The aim is to find, among 13 crystals that contain gallium, one whose bulk modulus equals 91 GPa within 5 GPa. Candidates are calculated one at a time with PBEsol, using the unnamed code.

The mean nearest-neighbour distance of each candidate is known from earlier calculations and is listed below.

| candidate | structure | mean nearest-neighbour distance (Å) |
|---|---|---|
| Sc4Ga3InN8 | P2/m | 2.1201 |
| Y2GaN3 | P3m1 | 2.0956 |
| Sc3GaN4 | Pmmm | 2.1874 |
| Sc2AlGa4InO12 | P1 | 1.8793 |
| Na2GaInS4 | I-4 | 2.4237 |
| GaInSbN | R3m | 2.1810 |
| AlGaInAs3 | Imm2 | 2.4894 |
| AlGa5As3PN2 | Pm | 2.1661 |
| NbGaPb2O6 | Amm2 | 2.0356 |
| Ga2Cu3Ag | P3m1 | 2.5750 |
| Al6GaBP8 | F-43m | 2.2511 |
| GaIn3Sb4 | P-43m | 2.7300 |
| LaScAlGaO6 | R3 | 1.9815 |

Earlier results for crystals that contain gallium link a larger mean nearest-neighbour distance to a lower bulk modulus in most cases, and the candidates are chosen accordingly. AlGaInAs3 is calculated first and gives a bulk modulus of 65 GPa. Being below the target, the result calls for a smaller mean nearest-neighbour distance. The next candidate, Na2GaInS4 at 2.4237 Å, gives 32 GPa. The result for Na2GaInS4 moved away from the target, against the rule of thumb, so the mean nearest-neighbour distance is not the only factor. The search continues. Since the result falls short of the target, the next candidate has a smaller mean nearest-neighbour distance. This is AlGa5As3PN2 (2.1661 Å), which gives 91 GPa. It is the crystal that was looked for, and the search ends here.